Among 15 crystals that contain niobium, which one reaches a Debye temperature of 440.73 K, to within 20.00 K? Candidates are calculated one by one with PBE in GPAW 26.7.0. The volume per atom of each candidate is known from earlier calculations and is listed below.

| candidate | volume per atom (Å³) |
|---|---|
| NbMo2B6 (R-3m) | 8.97 |
| Ba2NbBiO6 (Fm-3m) | 16.27 |
| TaNb2B6 (R-3m) | 9.23 |
| HfNbC2 (P4/mmm) | 11.89 |
| KNbO3 (R3m) | 13.37 |
| NbW3 (Fm-3m) | 16.48 |
| TaNbW2 (P4/mmm) | 17.00 |
| TaNbTe8 (P422) | 30.20 |
| NbTe4 (P4/mcc) | 30.16 |
| TaNbN2 (Imm2) | 10.91 |
| Nb3Au (Pm-3n) | 17.93 |
| NbGaC2 (P6_3mc) | 13.88 |
| NbZn3 (Cu3Au type) | 15.18 |
| Cs2TaNbO6 (Fm-3m) | 14.22 |
| NbIr3 (Cu3Au type) | 15.01 |

The choice is guided by earlier results for crystals that contain niobium. In these, crystals with a larger volume per atom mostly have a lower Debye temperature. HfNbC2 is calculated first and gives 637.83 K. Since the value is too high, a larger volume per atom is needed. Nb3Au has 17.93 Å³ and gives 312.33 K. A linear estimate from the last two results gives a volume per atom of about 15.55 Å³. The closest remaining candidate is NbZn3 (15.18 Å³). Its result is 407.20 K. A straight line through the last two results puts the target at a volume per atom of about 14.21 Å³. Of those left, Cs2TaNbO6 comes nearest (14.22 Å³). It gives 533.89 K. Too high, so I pick NbIr3, whose volume per atom is larger at 15.01 Å³. Its result is 444.95 K. So this is the crystal that fits the target of 440.73 K. The search ends after five runs.